# A target transverse speed of sound among crystals of three elements

Here we search among 13 crystals of three elements for one with a transverse speed of sound of 5.0 km/s, within 0.1 km/s. Each candidate is calculated in turn with PBEsol in the unnamed code. The mean atomic mass needs no new calculation. The values for all candidates are these:

```
candidate     structure  mean atomic mass (u)
LaSbO3              R3m                    62
SrCa2As2          P-3m1                    64
ScTaO4             Pnc2                    48
Mo2Si3Ge           P4mm                    58
TiV2C2             R-3m                    35
ZrNbSi             P3m1                    71
In2AuPd2           P3m1                   128
GaTlTe2          I4/mcm                   132
Ta5RuW4          P4/mmm                   174
Zn2SnS3           P-3m1                    58
WMoN2              Pmm2                    77
NbRuSi     half-Heusler                    74
TaWN               P3m1                   126
```

Previous results for crystals of three elements point to a simple trend, in which those with a higher mean atomic mass mostly have a lower transverse speed of sound. The choice of candidates follows this trend.

For the first candidate, WMoN2, the calculation gives 3.6 km/s. The result is below the target, so we pick a crystal with a lower mean atomic mass. ScTaO4, at 48 u, gives 3.3 km/s. The rule of thumb fails for ScTaO4, whose result lies further from the target. So the mean atomic mass is not all that counts. We continue. To bring the result up, we choose TiV2C2, whose mean atomic mass is lower at 35 u. The calculation gives 5.0 km/s. This crystal meets the target of 5.0 km/s within the tolerance, which ends the search after three runs.